The task here is to find the share of Se replaced by Sb at which RbAu3Se2 (P-3m1) has a maximum gap near the Fermi level of 0.8 eV, allowing 0.1 eV either way. The calculations use r2SCAN in GPAW. Before these calculations, I relaxed the crystal structures with PBEsol. For this question, I am limited to 0, 8.33, 16.67 and 25 %.

My first run is at 8.33 %. The result is 1.2 eV.

The value is too high. With only one run I cannot tell in which direction to move, so I try 16.67 % next and obtain 1.1 eV.

I am moving the right way but have not arrived yet. The next run, at 25 %, gives 0.8 eV.

This result lies within the tolerance of the target value, so no further run is needed.